For RbF (rock salt), the thickness of a film with (001) faces is sought at which the band gap comes to 5.02 eV, within 0.01 eV. Each run is a calculation with LDA in GPAW. The set of settings at which calculations were possible is limited to 5.5, 8.2, 10.9 and 13.7 Å.

A first run is made at 13.7 Å, giving 5.17 eV. A value that is too high at an extreme setting leaves only one direction open. Accordingly, 8.2 Å was examined next, and it gave 5.12 eV. The value approached the target without reaching it, so the setting is taken further, to 5.5 Å, where the result is 5.02 eV. This value meets the target of 5.02 eV within the tolerance, so no further runs are required.